## Matching a set Young's modulus among crystals that contain indium

This search covers 11 crystals that contain indium. It seeks a Young's modulus of 57.8 GPa (tolerance 6.0 GPa) and calculates it with SevenNet-l3i5 in SevenNet for one candidate at a time. The table lists the mean nearest-neighbour distance of every candidate, taken from earlier calculations.

```
candidate          mean nearest-neighbour distance (Å)
InB4Sb5 (Cm)                                    2.3305
Ba2VInO6 (Fm-3m)                                2.1508
GaIn5As5P (Cm)                                  2.5850
AlIn3N4 (Pm)                                    2.0399
In5BiSb4 (R3m)                                  2.8865
In2Pd (P4/mmm)                                  2.8533
In5As4P (R3m)                                   2.6475
AlGa2InO6 (Pm)                                  1.9051
GaInN2 (P-4m2)                                  2.0412
InAuPdSn (P3m1)                                 2.7957
InCoAu (P6_3/mmc)                               2.6740
```

Earlier results show a pattern for crystals that contain indium. Those with a larger mean nearest-neighbour distance mostly have a lower Young's modulus, which guides the next pick.

In2Pd is run first and yields 25.8 GPa. To bring the value up, In5As4P follows, whose mean nearest-neighbour distance of 2.6475 Å is smaller. Result: 60.5 GPa. This is the crystal the search was for, and no further candidate is checked.